A density of states near the Fermi level of 0.35 states/eV per atom, within 0.02 states/eV per atom, was sought among 13 crystals that contain niobium by calculating one candidate at a time with PBEsol in CP2K.

The mean nearest-neighbour distance of each candidate, as known from earlier calculations, is listed in the following table.

\begin{tabular}{lrr}
\hline
candidate & structure & mean nearest-neighbour distance (Å) \\
\hline
Sr2NbSnO6 & I4/m & 2.14 \\
NbMo2 & CdI2 type & 2.75 \\
NbSi & Cmmm & 2.59 \\
Hf2NbN & Cmmm & 2.18 \\
TaNbN2 & Imm2 & 2.22 \\
ScNbSn4 & I422 & 2.95 \\
HfTi2Nb2N5 & R3m & 2.16 \\
Nb2Cu3Ag & P3m1 & 2.66 \\
NbCoAgRh & Pmmm & 2.67 \\
ZrTaNb2N4 & R-3m & 2.19 \\
NbAl2Ir & I-4m2 & 2.73 \\
HfTiNb2N4 & P2/m & 2.16 \\
ZrNbCN & P4/mmm & 2.26 \\
\hline
\end{tabular}

For crystals that contain niobium, earlier results indicate that the density of states near the Fermi level is mostly higher where the mean nearest-neighbour distance is larger. This was taken into account when the candidates were chosen.

1. A value of 0.18 states/eV per atom was obtained for the first candidate, Sr2NbSnO6.
2. A crystal with a larger mean nearest-neighbour distance was needed after this low value, and TaNbN2, at 2.22 Å, was calculated, giving 0.08 states/eV per atom.
3. The result for TaNbN2 moved away from the target, contrary to the rule of thumb, so the mean nearest-neighbour distance does not alone determine the outcome. The search was continued. As the value fell short of the target, Nb2Cu3Ag, whose mean nearest-neighbour distance is larger at 2.66 Å, was calculated next and gave 0.62 states/eV per atom.
4. The target having been exceeded, ZrNbCN was chosen for its smaller mean nearest-neighbour distance of 2.26 Å. Its calculation gave 0.36 states/eV per atom.

With this, the sought crystal was found after four runs in total.